## Tuning the maximum zone-centre phonon frequency without LO shift of Sr2PdO3 (Immm) by varying the strain along [001] under uniaxial stress

Using SIESTA with WC, we search for the strain along [001] under uniaxial stress at which the maximum zone-centre phonon frequency without LO shift of Sr2PdO3 (Immm) equals 673 cm⁻¹ within 1 cm⁻¹. Calculations are possible at -1, 0, +1 and +2 %, but not at any setting in between.

The first calculation is made at 0 % and gives 658 cm⁻¹. This is too low. With only one run it is not clear which way to go, so a second run is made at +1 %. It gives 664 cm⁻¹. From a straight line through the two most recent points, the target lies near +2.5 %. At +2 %, the nearest available setting, the result is 673 cm⁻¹. The target of 673 cm⁻¹ is met within the tolerance, and the search ends here.

The table below lists every run described above, in the order in which they were carried out.

| strain (%) | max. phonon at Γ, no LO shift (cm⁻¹) |
|---|---|
| 0 | 658 |
| 1 | 664 |
| 2 | 673 |